**Searching films with (001) faces for a target surface energy**

Our task is to find, among 12 films with (001) faces, a crystal with a surface energy of 1.42 J/m², within 0.07 J/m². Each candidate gets its own PBE calculation in Quantum ESPRESSO.

Earlier calculations tell us the mean nearest-neighbour distance of all the candidates. Let us write them down.

```json
[
  {"candidate": "PbS(001)", "crystal structure": "rock salt", "film": "9.0 Å", "mean nearest-neighbour distance (Å)": 2.902},
  {"candidate": "MgO(001)", "crystal structure": "rock salt", "film": "4.3 Å", "mean nearest-neighbour distance (Å)": 2.127},
  {"candidate": "GaW4S8(001)", "crystal structure": "F-43m", "film": "4.9 Å", "mean nearest-neighbour distance (Å)": 2.345},
  {"candidate": "AgCl(001)", "crystal structure": "rock salt", "film": "5.6 Å", "mean nearest-neighbour distance (Å)": 2.740},
  {"candidate": "Cd(001)", "crystal structure": "fcc", "film": "13.5 Å", "mean nearest-neighbour distance (Å)": 3.179},
  {"candidate": "MoP4(001)", "crystal structure": "C2/c", "film": "8.2 Å", "mean nearest-neighbour distance (Å)": 2.237},
  {"candidate": "SiC(001)", "crystal structure": "rock salt", "film": "4.1 Å", "mean nearest-neighbour distance (Å)": 2.010},
  {"candidate": "Ni3Si2Ge(001)", "crystal structure": "Pmmn", "film": "9.5 Å", "mean nearest-neighbour distance (Å)": 2.322},
  {"candidate": "PdBi2(001)", "crystal structure": "C2/m", "film": "11.2 Å", "mean nearest-neighbour distance (Å)": 2.839},
  {"candidate": "SiO2(001)", "crystal structure": "P4_12_12", "film": "8.8 Å", "mean nearest-neighbour distance (Å)": 1.596},
  {"candidate": "Mo3Si4Ge2(001)", "crystal structure": "C2/m", "film": "12.4 Å", "mean nearest-neighbour distance (Å)": 2.581},
  {"candidate": "CsAgCl2(001)", "crystal structure": "Cmcm", "film": "8.7 Å", "mean nearest-neighbour distance (Å)": 2.810}
]
```

We lean on a trend from earlier results. In films with (001) faces, the ones with a larger mean nearest-neighbour distance mostly show a lower surface energy, and that tells us where to look.

Our first calculation, for Ni3Si2Ge(001), gives a surface energy of 1.32 J/m².

That lands too low. We choose MoP4(001), which has a smaller mean nearest-neighbour distance of 2.237 Å, and get 0.98 J/m².

With MoP4(001), we move further from the target instead of closer. So mean nearest-neighbour distance doesn't decide everything, and we go on. Since we're below the target, we try SiC(001), with its smaller mean nearest-neighbour distance of 2.010 Å. It gives 1.39 J/m².

So this is the crystal we are looking for, and we stop after three runs.